Searching crystals that contain hafnium for a chosen bulk modulus

The target is a bulk modulus of 189.40 GPa, within 6.00 GPa, and the candidates are 13 crystals that contain hafnium. Calculations with PET-OMat-S in UPET are run for one of them at a time.

Before choosing, we list the volume per atom of each candidate, which earlier calculations have already provided.

| candidate | volume per atom (Å³) |
|---|---|
| HfTiC2 (P6_3mc) | 14.02 |
| Hf2TiVO8 (P-1) | 11.59 |
| HfV3C4 (C2/m) | 9.90 |
| HfVW2Si4 (Pm) | 14.77 |
| HfNbO4 (P-4m2) | 11.12 |
| ZrHf2WN4 (Cmmm) | 11.36 |
| Zr3HfO8 (Immm) | 12.99 |
| ZrHf2C2N (P2/m) | 12.43 |
| Hf7V (P-6m2) | 21.49 |
| HfGaAu (half-Heusler) | 20.49 |
| HfFe6Si6 (P6/mmm) | 12.27 |
| HfTa4W2C7 (R3m) | 11.17 |
| HfWO5 (C2/m) | 14.52 |

In earlier results for crystals that contain hafnium, the volume per atom and the bulk modulus mostly move in opposite directions: a larger volume per atom tends to come with a lower bulk modulus. This informs which candidate we take. We start with HfTa4W2C7, which gives 310.52 GPa. That is too high, so we turn to a crystal with a larger volume per atom: HfGaAu, whose volume per atom is 20.49 Å³. It gives 123.51 GPa. We are below the target, so we move to a smaller volume per atom and take HfWO5 (14.52 Å³). The result is 189.57 GPa. That matches the target of 189.40 GPa, so this crystal is the one sought.